Using VASP 6.6.1 with r2SCAN+D3(BJ), I searched for the share of W replaced by Nb at which the lattice parameter c of W4TeSe4S3 (Cm) comes to 5.95 Å, within 0.01 Å. The settings we could run are 0, 25, 50, 75 and 100 %. Nothing in between was computed.

Starting at 50 % gives 5.83 Å. The value is below the target, but one run says nothing about the slope. A second run at 25 % gives 5.75 Å.

The last step went the wrong way, so next is 75 %, on the other side. It gives 5.89 Å. Drawing a straight line through the last two results puts the target near 96 %. I ran the nearest setting, 100 %, and got 5.95 Å. This one is inside the tolerance, and the search ends with four runs.